A crystal with a prescribed ionisation energy from among films with (110) faces

The question here is which of 15 films with (110) faces has an ionisation energy of 6.1 eV, to within 0.1 eV. I calculated the ionisation energy of the candidates one after another with PBEsol, using VASP 6.6.1.

The mean nearest-neighbour distance of every candidate is known from earlier calculations and is given in the following table.

| candidate | crystal structure | film | mean nearest-neighbour distance (Å) |
|---|---|---|---|
| RbKIBr(110) | P4/mmm | 6.9 Å | 3.4041 |
| CdSnP2(110) | I-42d | 6.3 Å | 2.4904 |
| Zr3Sn3Te2S10(110) | – | 8 Å, Te at the surface | 2.4793 |
| SnS2(110) | I-42d | 8.1 Å | 2.3400 |
| V2Zn2O7(110) | C2/m | 15.1 Å | 1.7688 |
| ZnS(110) | zinc blende | 11.4 Å | 2.2811 |
| GaAlN2(110) | P4/mmm | 6.2 Å | 2.0400 |
| InAs(110) | zinc blende | 10.8 Å | 2.6240 |
| BaSrO2(110) | P4/mmm | 10.7 Å | 2.5308 |
| AlAgS2(110) | I-42d | 9.9 Å | 2.2854 |
| Hf3Sn3S10O2(110) | – | 8 Å, O at the surface | 2.3160 |
| YVO4(110) | I4_1/amd | 10.1 Å | 1.8012 |
| GaP(110) | zinc blende | 5.8 Å | 2.3352 |
| Rb3I2Br(110) | P4/mmm | 12.1 Å | 3.5845 |
| Ga2BiSb(110) | – | 9 Å, Bi at the surface | 2.6532 |

Earlier results for films with (110) faces show that those with a larger mean nearest-neighbour distance mostly have a lower ionisation energy. I used this trend to guide the choice of candidates.

1. I started the search with Hf3Sn3S10O2(110), whose ionisation energy came out as 5.9 eV.
2. The value falls short of the target. I therefore chose a candidate with a smaller mean nearest-neighbour distance, namely ZnS(110) (2.2811 Å), and obtained 6.0 eV.

With this result inside the tolerance, I identified this crystal as the one sought.